This section determines which pressure brings the volume per atom of TiSi2O6 (C222) to 14.541 Å³ within 0.080 Å³, using PBE in GPAW 26.7.0. Calculations are available only at 0, 3, 6 and 12 GPa.

The first run, at 0 GPa, gives 16.145 Å³. So far the value is too high. It is known that pressure lowers the volume per atom. The next run accordingly used 6 GPa and obtained 15.298 Å³. A linear estimate from the last two runs places the target near 11.4 GPa. The closest setting that can be used is 12 GPa, and it yields 14.511 Å³. This meets the target 14.541 Å³ within the tolerance, and no further run is needed.